## Screening crystals that contain ruthenium for a specified density of states near the Fermi level

Out of 11 crystals that contain ruthenium, I looked for one with a density of states near the Fermi level of 0.497 states/eV per atom, within 0.040 states/eV per atom. Each candidate was calculated in turn using RPBE in VASP. Prior to the calculations reported here, each structure was relaxed with PBE.

The mean atomic mass of each candidate is already known and is listed in the table below.

| candidate | mean atomic mass (u) |
|---|---|
| Ni3Ag2Ru5 (Cmmm) | 90 |
| TiRuO4 (Cmmm) | 35 |
| Ru2W (cubic Laves) | 129 |
| SrRu2PbO6 (I-42m) | 59 |
| MnRu3 (Cmmm) | 90 |
| SrCaRu2O6 (I-42m) | 43 |
| Sr2ZrRuO6 (C2/m) | 46 |
| CoRuMo2Si2 (Pmmm) | 68 |
| Zr2VRu3Si3 (Amm2) | 69 |
| AlRu (CsCl type) | 64 |
| Cu3Ru (R-3m) | 73 |

In earlier results for crystals that contain ruthenium, the mean atomic mass and the density of states near the Fermi level mostly rise together, with a higher mean atomic mass going with a higher density of states near the Fermi level, and this guided the choice.

The first candidate is Zr2VRu3Si3, and its density of states near the Fermi level comes out as 0.617 states/eV per atom. As this is too high, a crystal with a lower mean atomic mass was needed, and SrRu2PbO6, at 59 u, gives 0.476 states/eV per atom. As this falls within the tolerance, this crystal is the one sought, and no further crystals were examined.